Among 15 crystals that contain tellurium, we look for a formation energy of −0.4953 eV/atom within 0.0300 eV/atom, running PBE calculations in Quantum ESPRESSO 7.5 for one candidate at a time.

The table below lists the mean atomic mass of each candidate, which is already known.

\begin{tabular}{lr}
\hline
candidate & mean atomic mass (u) \\
\hline
Zn6TeSe4S (P3m1) & 72 \\
Ge4Te2SeS (C2/m) & 82 \\
Zn4CdTe2Se2S (Cm) & 82 \\
Cr2Te3 (R-3) & 97 \\
Cd2BiTe6N (P31m) & 121 \\
Pb3TeSe2 (Immm) & 151 \\
Cd5TeSe2S2 (I-4m2) & 91 \\
MnCuTe2 (R-3m) & 93 \\
GeTe (Pnma) & 100 \\
Hg4Te2SeS (R3m) & 146 \\
Mg2Zn3Te3Se2 (R3m) & 79 \\
Mg2Cd2TeSe3 (Cm) & 80 \\
Cs2Na2TeS (P4mm) & 79 \\
Pb5Te4Se (C2/m) & 163 \\
Sn6TeSe2S3 (P4/mmm) & 91 \\
\hline
\end{tabular}

Earlier results for crystals that contain tellurium show that those with a higher mean atomic mass mostly have a higher formation energy, and this guides the choice.

Our first calculation, for Pb5Te4Se, yields a formation energy of −0.4405 eV/atom. To bring the value down, we take Pb3TeSe2, a crystal with a lower mean atomic mass of 151 u. The result is −0.5032 eV/atom. The result identifies this crystal as the one sought, which completes the search.